Finding a crystal with a chosen elastic constant C12 among crystals of space group P6_3/mmc that contain carbon

The question is which of 13 crystals of space group P6_3/mmc that contain carbon has an elastic constant C12 of 71.6 GPa, to within 4.0 GPa. To answer it, we calculate the elastic constant C12 candidate by candidate, using SevenNet-0 in SevenNet 0.13.0.

Each candidate's mean nearest-neighbour distance is known from earlier calculations, as shown in this table:

```
candidate   mean nearest-neighbour distance (Å)
Zr2AlC                                    2.495
Zr2SnC                                    2.520
Zr2TlC                                    2.543
Zr2TaC                                    2.489
Zr2CO                                     2.313
Zr2GaC                                    2.483
Zr2InC                                    2.532
Nb3Al3C5                                  2.083
Ti2Mo2SiC3                                2.194
Ti3Al3C5                                  2.055
Zr2TiC                                    2.492
TiW3C2                                    2.262
Hf2GaC                                    2.449
```

Earlier results for crystals of space group P6_3/mmc that contain carbon show that those with a larger mean nearest-neighbour distance mostly have a lower elastic constant C12. We use this to guide our choice. We begin with Zr2CO, and the result is 126.2 GPa. Since the result is too high, the next candidate should have a larger mean nearest-neighbour distance. We take Zr2InC (2.532 Å) and get 88.2 GPa. To bring the value down, we go to a crystal with a larger mean nearest-neighbour distance: Zr2TlC, at 2.543 Å. This gives 71.3 GPa. This crystal matches the target of 71.6 GPa, so we are done after three runs.